Target: a change in volume per atom of −1.38 %, within 0.20 %. Candidates: 11 calcium-doped crystals. Method: r2SCAN in VASP, one calculation per candidate. Earlier calculations already give the distance to the site's neighbours of each candidate:

| candidate | crystal structure | defect | mean distance to neighbours (Å) |
|---|---|---|---|
| LiNbO3 | R3c | Ca-doped, cell of 40 atoms | 2.2686 |
| BaSi2 | P6/mmm | Ca-doped, cell of 36 atoms | 3.4092 |
| YGa3 | Cu3Au type | Ca-doped, cell of 32 atoms | 2.9980 |
| SnO2 | P4_2/mnm | Ca-doped, cell of 24 atoms | 2.2492 |
| K2ZrO3 | Pnma | Ca-doped, cell of 24 atoms | 2.5796 |
| ScAl3O6 | R3 | Ca-doped, cell of 40 atoms | 2.2797 |
| SrGa2 | P6/mmm | Ca-doped, cell of 24 atoms | 3.4202 |
| WSi2 | I4/mmm | Ca-doped, cell of 27 atoms | 2.7242 |
| Y2ScGaN4 | R-3m | Ca-doped, cell of 32 atoms | 2.4288 |
| InCuSe2 | I-42d | Ca-doped, cell of 32 atoms | 2.7840 |
| BaAu5 | P6/mmm | Ca-doped, cell of 36 atoms | 3.5322 |

In earlier results for calcium-doped crystals, a smaller change in volume per atom mostly came with a larger distance to the site's neighbours, so the distance to the site's neighbours serves as a guide.

The first candidate is Ca-doped ScAl3O6, with a change in volume per atom of 1.03 %.

The result is above the target. Moving to a larger distance to the site's neighbours, we try Ca-doped WSi2 (2.7242 Å), which gives 3.56 %.

Contrary to the rule of thumb, Ca-doped WSi2 moved the result away from the target. Other factors besides distance to the site's neighbours are at work, so the search continues. Since the value is too high, we move to a crystal with a larger distance to the site's neighbours, namely Ca-doped BaAu5 at 3.5322 Å. Its result is −1.29 %.

That matches −1.38 % closely enough, so this crystal is the one.